**Which of the crystals of space group R3m has the desired volume per atom?**

The question is which of 17 crystals of space group R3m has a volume per atom of 17.676 Å³, within 0.600 Å³. The volume per atom was calculated for one candidate at a time, with CHGNet 0.3.0+D3(BJ) in the chgnet package. The candidates and their known mean atomic masses are as follows.

```
candidate    mean atomic mass (u)
Ga4TeSe2S                    74.6
GaInP2                       61.6
InSe                         96.9
Zn3Cd2Te2S3                  77.2
BiSb3Te6                    134.0
AlCuS2                       38.7
AlIn3As4                     83.9
MoS2                         53.4
In4Se3S                      91.0
MoSe2                        84.6
Zn2SeS                       60.4
Cd2SeS                       84.0
BaTiO3                       46.6
BiSbTe3                     142.7
Hg2SeS                      128.1
InS                          73.4
Al2SeS                       41.2
```

As a guide, earlier results for crystals of space group R3m suggest that a higher mean atomic mass usually goes with a larger volume per atom, and candidates are chosen on that basis. For the first candidate, Zn3Cd2Te2S3, the volume per atom comes out as 24.916 Å³. Since the result is above the target, I chose a crystal with a lower mean atomic mass, namely AlCuS2 (38.7 u), which gave 18.041 Å³. This crystal is therefore the one that was sought.